The question is which share of Zn replaced by Cd gives MgZnSeS (R3m) a lattice parameter c of 7.27 Å, with a tolerance of 0.01 Å. PBE calculations in VASP 6.6.1 settle it. The choice is limited to 0, 33.3, 66.7 and 100 %, since calculations are possible at these settings and at no others.

The first run, at 33.3 %, gives 7.10 Å. Since the result is too low and a single run says nothing about direction, 66.7 % is tried next. The result is 7.18 Å. The last step went the right way but not far enough, so 100 % comes next. It gives 7.27 Å. This is within the tolerance. The search is complete after three runs.